At which pressure does the volume per atom of Ba2TaAlSe6 (P4/mmm) come to 25.636 Å³, within 0.060 Å³? This is determined here with PBE calculations carried out in VASP. For this question, the available settings are 0, 1, 2 and 3 GPa. Runs at any setting in between cannot be made.

Starting at 0 GPa, the calculation returns 26.950 Å³. So far the value is too high. Since pressure lowers the volume per atom, the next setting should lie on the side that corrects this, and 2 GPa was chosen. It gave 26.059 Å³.

A linear estimate from the last two points puts the target at roughly 2.9 GPa. The next run is therefore made at 3 GPa, the nearest available setting, and gives 25.678 Å³. With this result the target of 25.636 Å³ is met within the tolerance, and the search ends.

The table below lists all of the runs described above, in the order in which they were carried out.

| pressure (GPa) | volume per atom (Å³) |
|---|---|
| 0 | 26.950 |
| 2 | 26.059 |
| 3 | 25.678 |